The biaxial strain in the (001) plane is sought at which the maximum zone-centre phonon frequency without LO shift of Si4GeSn (Imm2) comes to 464.56 cm⁻¹, within 0.90 cm⁻¹. The maximum zone-centre phonon frequency without LO shift is calculated with PBEsol in VASP. The admissible settings are -2.25, -1.5, -0.75 and 0 %, and no others.

The first run is at 0 % and gives 458.05 cm⁻¹.

The starting setting was at one end of the range, and it fell short. Hence only settings on the opposite side are left, and -1.5 % is tried next, giving 470.14 cm⁻¹.

The last two runs, joined by a straight line, put the target near -0.81 %. Run at -0.75 %, the closest available: 464.13 cm⁻¹.

This is within the tolerance, and the search ends.

The runs, in order of execution:

| strain (%) | max. phonon at Γ, no LO shift (cm⁻¹) |
|---|---|
| 0 | 458.05 |
| -1.5 | 470.14 |
| -0.75 | 464.13 |